Which of 12 crystals that contain titanium has a formation energy of −0.4791 eV/atom, within 0.0900 eV/atom? We calculate the formation energy with SevenNet-l3i5 in SevenNet 0.13.0, one candidate at a time. From earlier calculations, we already know the mean nearest-neighbour distance of each candidate. They are listed here.

| candidate | mean nearest-neighbour distance (Å) |
|---|---|
| CdTiO3 (Pnma) | 2.04 |
| HfTi2CN2 (I4mm) | 2.13 |
| TiO2 (I4_1/amd) | 1.95 |
| TiPbSO2 (Pmm2) | 2.12 |
| Ti2Al5Co2Rh5 (P4mm) | 2.57 |
| TiNbSi4 (F222) | 2.57 |
| SrTi2SnO6 (R32) | 2.10 |
| Ti2GeO6 (C2) | 1.78 |
| Ti6TaNbSi8 (Pmm2) | 2.61 |
| TiAgRu2 (Heusler) | 2.71 |
| Ti4Cr3N7 (C2/m) | 2.06 |
| Hf2TiN3 (P-3m1) | 2.22 |

Earlier results tell us something helpful about crystals that contain titanium: those with a larger mean nearest-neighbour distance mostly have a higher formation energy. We let this guide the search.

Starting with TiAgRu2, we get a formation energy of 0.0624 eV/atom.

The result is above the target. Following the rule of thumb, we move to a smaller mean nearest-neighbour distance and choose Ti2Al5Co2Rh5 (2.57 Å), which gives −0.8972 eV/atom.

A linear estimate from the last two results suggests a mean nearest-neighbour distance of about 2.63 Å. Among the crystals still left, Ti6TaNbSi8 is nearest, at 2.61 Å. Its result is −0.4755 eV/atom.

This lies within the tolerance, so the search ends with this crystal.